Calculations with PBE+D3(BJ) in VASP were used to find the share of Se replaced by S that brought the mean nearest-neighbour distance of Sb2Se3 (Pnma) to 2.5984 Å, within 0.0070 Å. We could run the calculations at 0, 16.7, 50, 75 and 100 %, and at no other settings.

The series began at 16.7 %, with a result of 2.6571 Å.

Since the value was too high and one run gave no direction, the next run was placed at 50 %. Result: 2.6008 Å. The result lay within the tolerance, so the search stopped there.